The aim is to find, among 8 crystals of the Cu3Au type, one with a Young's modulus of 65 GPa to within 6 GPa. Each candidate was calculated in turn with optB88-vdW in CP2K. For each candidate, the volume per atom from earlier calculations is as follows:

| candidate | volume per atom (Å³) |
|---|---|
| ScPd3 | 16.047 |
| TiZn3 | 15.205 |
| YIn3 | 25.246 |
| SrCa3 | 44.590 |
| NbZn3 | 15.411 |
| AlAg3 | 17.421 |
| ScPt3 | 16.089 |
| YPb3 | 30.115 |

Going by earlier results for crystals of the Cu3Au type, candidates with a larger volume per atom should mostly have a lower Young's modulus, so the choice is made on that basis. The search starts with TiZn3, giving 111 GPa. Too high. A larger volume per atom should help, so AlAg3 (17.421 Å³) comes next, giving 69 GPa. AlAg3 gives 69 GPa, close enough to 65 GPa.